Matching a target effective hole mass within a set of crystals that contain indium

The question addressed is which of 11 crystals that contain indium reaches an effective hole mass of 0.55 mₑ, within 0.04 mₑ. The effective hole mass is obtained candidate by candidate from LDA calculations in CP2K 2026.2. The geometries were taken from an earlier relaxation with PBE.

The candidates and their minimum direct gap, as known from earlier calculations, are given in the table below.

| candidate | minimum direct gap (eV) |
|---|---|
| Sc2AlIn2BN6 (Cm) | 1.42 |
| AlGa2In3N6 (Cm) | 0.55 |
| Sc4AlInN6 (C2) | 1.66 |
| Sc5InN6 (C2/m) | 0.89 |
| Sc5In2N7 (R-3m) | 1.40 |
| AlGaInN3 (Cm) | 1.25 |
| GaInTeSe (C2) | 0.37 |
| Al4InBN6 (P3m1) | 1.33 |
| ScZnInO4 (R3m) | 1.61 |
| Sc7InN8 (C2/m) | 0.35 |
| Al2GaIn4P7 (R3m) | 0.52 |

In earlier results for crystals that contain indium, the crystals with a larger minimum direct gap mostly also have a larger effective hole mass. The search makes use of this.

1. The first calculation, for Sc7InN8, gives 0.37 mₑ.
2. This is too low, so a crystal with a larger minimum direct gap is taken next. The choice is Al2GaIn4P7, with a minimum direct gap of 0.52 eV, and it gives 0.16 mₑ.
3. For Al2GaIn4P7 the result departs from the target rather than approaching it. The minimum direct gap therefore cannot be the sole guide, and further candidates are examined. As the result falls short of the target, the next candidate should have a larger minimum direct gap. Sc5InN6, at 0.89 eV, is chosen and yields 0.57 mₑ.

It is thus the crystal that was sought, and the search ends here.